The task is to find the pressure that gives TiCoSb (half-Heusler) a mean nearest-neighbour distance of 2.5233 Å, to within 0.0020 Å. The mean nearest-neighbour distance is calculated with r2SCAN in the unnamed plane-wave code. The available runs are limited to 0, 2, 4 and 6 GPa.

At 0 GPa, the calculation yields 2.5343 Å.

The current value is too high. Since pressure usually brings the atoms closer together, the setting should move accordingly. The next run uses 2 GPa. Its value is 2.5237 Å.

The tolerance is satisfied. The search therefore ends.